# Looking through films with (001) faces for the right ionisation energy

We have 11 films with (001) faces and want one whose ionisation energy is 2.9 eV, give or take 0.2 eV. The ionisation energy is calculated with SIESTA at the PBEsol level, one crystal at a time. Note for beginners: the structures were not relaxed with the same method. That step was done beforehand with r2SCAN.

The table below lists the band gap of each candidate, taken from earlier calculations.

| candidate | crystal structure | film | band gap (eV) |
|---|---|---|---|
| LuVO4(001) | I4_1/a | 8.2 Å | 2.55 |
| HfTiO4(001) | C2/m | 19.4 Å | 3.13 |
| AgReO4(001) | I4_1/a | 5.7 Å | 1.99 |
| ZnSb(001) | Pbca | 12.1 Å | 0.36 |
| NaSb(001) | P2_1/c | 16.4 Å | 0.70 |
| Y2HfO5(001) | Cmcm | 10.8 Å | 3.49 |
| MgZnO2(001) | I4_1/amd | 10.6 Å | 1.63 |
| MgH2(001) | rutile | 4.5 Å | 2.92 |
| TaInO4(001) | P2/c | 10.3 Å | 2.63 |
| Sc2AlN3(001) | I4/mmm | 6.5 Å | 0.65 |
| Sr2PdO3(001) | Immm | 12.7 Å | 0.21 |

In earlier results for films with (001) faces, the band gap and the ionisation energy mostly rise together, with a larger band gap going with a higher ionisation energy. This tells us which candidate to pick.

Our first calculation is for MgZnO2(001), and it gives 4.4 eV.

That is too high, so we pick a crystal with a smaller band gap: Sc2AlN3(001), whose band gap is 0.65 eV. It gives 2.8 eV.

This lies within the tolerance, so we have found our crystal after two runs.